## Searching crystals of space group Cmmm for a target density

Among 10 crystals of space group Cmmm, one with a density of 1.911 g/cm³, within 0.100 g/cm³, is sought. Candidates are calculated one at a time with PBE in VASP. Each candidate comes with a known mean atomic mass:

| candidate | mean atomic mass (u) |
|---|---|
| Mg3Sn2N2 | 48.3 |
| FePt | 125.5 |
| Ba2CdB2 | 81.7 |
| NbSnSe4 | 87.9 |
| MgS | 28.2 |
| MoS2 | 53.4 |
| SmF | 84.7 |
| GaBiSe4 | 99.1 |
| Al4GaRu2 | 54.3 |
| BeCd3S2 | 68.4 |

Earlier results for crystals of space group Cmmm show that those with a higher mean atomic mass mostly have a higher density, and this guides the choice.

1. The search starts with BeCd3S2, which gives 4.981 g/cm³.
2. That is too high, so a crystal with a lower mean atomic mass comes next: Mg3Sn2N2, with 48.3 u. It gives 3.260 g/cm³.
3. Linear estimate from the last two results: a mean atomic mass of about 32.5 u. The closest remaining candidate is MgS, at 28.2 u, giving 1.913 g/cm³.

It is therefore the crystal that was sought, and no further candidates need checking.